Target: a density of states near the Fermi level of 0.05 states/eV per atom ± 0.01 states/eV per atom for In2B2AsP3 (Pmm2). The setting varied is biaxial strain in the (100) plane, and each run is a PBEsol calculation in VASP. The available settings are limited to -1.5, 0, +0.75 and +1.5 %.

Starting at +0.75 %, the value obtained is 0.12 states/eV per atom. The value is above the target. With only one point the direction is unclear, so -1.5 % is tried next, giving 0.05 states/eV per atom. The value is accepted, being within the tolerance, and the search ends.